**Search among crystals that contain tin for a target mean nearest-neighbour distance**

A crystal with a mean nearest-neighbour distance of 2.03 Å, within 0.02 Å, is sought among 12 crystals that contain tin. One candidate at a time is calculated with rigid-ion Morse in LAMMPS. The table gives the known mean atomic mass for every candidate.

```
candidate,structure,mean atomic mass (u)
Mg2GeSnO6,Pm,33.59
Ge3SnO8,C2/m,38.72
BaCaSn2O6,Pmm2,51.08
ZnSi2SnO7,C2,32.02
Sr2ZrSnO6,Fm-3m,48.12
Si2GeSnO8,Cmm2,31.29
BaCa2Sn3O9,P4/mmm,47.84
ZnSnO3,Pnma,46.42
Si3SnO8,P2/m,27.58
Sr6SnO8,Fm-3m,51.49
Zr2GeSnO8,Immm,41.81
Ba2CaSn3O9,Cmmm,54.32
```

Among crystals that contain tin, a higher mean atomic mass mostly goes with a larger mean nearest-neighbour distance. This is known from earlier results. We use it to choose the next candidate.

Candidate 1 is Si2GeSnO8. Its mean nearest-neighbour distance is 1.85 Å. Too low a result calls for a higher mean atomic mass. The candidate Ge3SnO8, at 38.72 u, gives 1.90 Å. The result is below the target. A higher mean atomic mass is chosen next: ZnSnO3, with 46.42 u, which gives 2.02 Å. This value is within the tolerance. The search ends with this crystal, after three runs.